Using PBE in the unnamed plane-wave code, I search for the strain along [100] under uniaxial stress that gives Ni8Si7Ge (Pm) a mean nearest-neighbour distance of 2.315 Å, with a tolerance of 0.001 Å. In this workflow I am limited to the settings 0, +1.5, +3 and +4.5 %.

Starting at 0 %, I get 2.296 Å. The value so far is too low. Since stretching a crystal usually moves its atoms apart, I moved to +1.5 %, which gave 2.301 Å.

From the last two runs, a linear estimate gives roughly +5.7 %. I use +4.5 %, as close as the settings allow, and get 2.315 Å. That is within the tolerance, so the search stops here.